## Tuning the volume per atom of Pt2Rh (CdI2 type) through the biaxial strain in the (0001) plane

For Pt2Rh (CdI2 type), the goal is a volume per atom of 15.403 Å³, with a tolerance of 0.020 Å³. The setting to vary is the biaxial strain in the (0001) plane, and each run is a PBE calculation in CP2K. The available runs cover 0, +0.75, +1.5 and +2.25 % and nothing in between.

We start at 0 % and obtain 15.156 Å³. The value so far is too low. Since stretching a crystal usually gives it more volume, the next setting to try is +1.5 %, which gives 15.409 Å³. This lies close enough to the target to end the search. Exactly 15.403 Å³ would lie at about +1.464 %, judging by interpolation between the runs.